Here I determine the pressure at which SnO2 (Pa-3) reaches a volume per atom of 11.54 Å³, within 0.02 Å³, by calculation with PBE in VASP. I can only carry out calculations at 0, 2, 4, 6 and 8 GPa and at no other setting.

The first run, at 6 GPa, gives 11.21 Å³. So far the value is too low. From physics, pressure lowers the volume per atom. I therefore continue with 2 GPa, and the result is 11.43 Å³. A straight line through the last two runs reaches the target at about 0.0 GPa. The nearest available setting is 0 GPa, which gives 11.55 Å³. I am now within the tolerance of the target and stop after three runs.

The following table gathers the runs in sequence, from the first to the last.

```
pressure (GPa)  volume per atom (Å³)
6                              11.21
2                              11.43
0                              11.55
```